# Search among crystals that contain gallium for a given band gap

Target: a band gap of 2.230 eV, within 0.200 eV, among 9 crystals that contain gallium. Each candidate is calculated in turn with LAK in VASP. The crystal structures were relaxed beforehand with PBE.

The table lists the known mean atomic mass of every candidate.

```
candidate    structure  mean atomic mass (u)
Ta2Ga         P6_3/mmc                 143.9
Ga4BAs5            R3m                  66.4
AlGa2In3N6          P1                  49.6
Al4GaP5          I-4m2                  33.3
AlGaO3              Cm                  28.9
GaInSb2            R3m                 107.0
Ga4In2As3P3       P3m1                  68.9
GaAl3N4             Pm                  25.8
Sc2Al3GaN6         P-1                  27.1
```

In crystals that contain gallium, earlier results link a higher mean atomic mass mostly to a smaller band gap. This trend guides which candidate comes next. First, Ga4In2As3P3 is calculated: 0.381 eV. The value is below the target. A candidate with a lower mean atomic mass, GaAl3N4 at 25.8 u, gives 4.370 eV. A straight line through the last two results puts the target at a mean atomic mass of about 48.9 u. Of those left, AlGa2In3N6 comes nearest (49.6 u) and gives 1.461 eV. The last two results, joined by a straight line, point to a mean atomic mass of about 43.3 u. The nearest candidate left is Al4GaP5 (33.3 u), which gives 2.383 eV. With the target of 2.230 eV met within tolerance, this crystal ends the search. In total, four runs were made.